Target: a distance to the site's neighbours of 1.906 Å for Si2N2O (Cmc2_1), within 0.002 Å. The setting varied is share of Si replaced by Ru, and the distance to the site's neighbours is calculated with PBEsol using the unnamed plane-wave code. Runs are available only at 0, 6.25, 12.5 and 25 %.

A first calculation at 6.25 % returns 1.899 Å. A second point is needed to find the direction, as the value is too low. At 12.5 % it is 1.905 Å. That is within tolerance of the target, so the search stops here.